Among 11 films that contain phosphorus, a crystal with a minimum direct gap of 1.583 eV, within 0.060 eV, is sought. Candidates are calculated one after the other with PBEsol in CP2K. Earlier calculations provide the mean nearest-neighbour distance of every candidate, as shown below.

\begin{tabular}{lrrr}
\hline
candidate & crystal structure & film & mean nearest-neighbour distance (Å) \\
\hline
InP(110) & zinc blende & 16.9 Å & 2.5440 \\
La2Zn2SbPO2(100) & – & 8 Å, P at the surface & 2.3757 \\
AlIn2As2P(010) & Imm2 & 12.5 Å & 2.5014 \\
AlInSbP(11-20) & P3m1 & 4.3 Å & 2.4607 \\
CaCuP(11-20) & P6\_3/mmc & 8.0 Å & 2.4446 \\
Sr2InPO6(110) & Fm-3m & 5.4 Å & 1.8114 \\
GaInAsP(11-20) & – & 8 Å, As at the surface & 2.4313 \\
AlPO4(110) & C222\_1 & 10.2 Å & 1.5859 \\
Al2GaAs2P(11-20) & P3m1 & 4.0 Å & 2.3690 \\
In3Sb2P(010) & Imm2 & 13.4 Å & 2.6598 \\
Al2GaIn2P5(11-20) & R3m & 4.0 Å & 2.3489 \\
\hline
\end{tabular}

Earlier results for films that contain phosphorus show that those with a larger mean nearest-neighbour distance mostly have a smaller minimum direct gap. This trend is used to guide the choice of candidates.

A first calculation was made for Al2GaAs2P(11-20), giving 1.961 eV.

The last result lies above the target, which points to a crystal with a larger mean nearest-neighbour distance. AlInSbP(11-20), at 2.4607 Å, produces 1.582 eV.

With this result, the crystal sought is identified, and the search is stopped.